A target density among crystals of two elements

Which of 15 crystals of two elements has a density of 18.54 g/cm³, within 0.40 g/cm³? We calculated the density one candidate at a time with revPBE in VASP 6.6.1. The mean atomic mass, already known for every candidate, is listed below.

```
candidate	structure	mean atomic mass (u)
Si3Ge	P3m1	39.22
NbRu	P4/mmm	96.99
Pd2Ge	P6_3/mmc	95.16
HfN	rock salt	96.25
AlRu	CsCl type	64.03
NbN	WC type	53.46
Ti2Pd	I4/mmm	67.38
SiGe	zinc blende	50.36
Si5C3	P-43m	22.06
HfO2	P4_2/nmc	70.16
AuW	CsCl type	190.41
TiSi	Cmmm	37.98
Mn3Fe	Cu3Au type	55.16
Ge5C3	P-43m	49.90
AlPt	CsCl type	111.03
```

In earlier results for crystals of two elements, the density was mostly higher where the mean atomic mass was higher. The search uses this as a guide. A first calculation for Mn3Fe yields a density of 8.51 g/cm³. As this falls short of the target, we moved to AlPt, a crystal with a higher mean atomic mass (111.03 u), which gives 12.35 g/cm³. The result is under the target, so the next choice was AuW, with its higher mean atomic mass of 190.41 u. It gives 18.69 g/cm³. The result falls within the tolerance, so this is the crystal the search was looking for.